To find the share of Si replaced by Sn at which SiO2 (P6_322) has a density of 2.783 g/cm³ (within 0.080 g/cm³), I ran a series of r2SCAN calculations in VASP. The available settings are limited to 0, 25, 50, 75 and 100 %, so the answer has to be taken from among these.

At 50 %, the calculation gives 3.032 g/cm³. Because the result is too high and the trend is not yet known, I ran a second calculation at 0 %. The result was 2.109 g/cm³.

Linearly, the target would be reached at about 37 %. The nearest setting available is 25 %, and it yields 2.619 g/cm³. This concludes the search without success. The results for 25 % and 50 % lie on either side of the target of 2.783 g/cm³, and no setting exists between them, but both miss the tolerance. Closest is 25 %, which gives 2.619 g/cm³. Linear interpolation puts the target at approximately 35 %.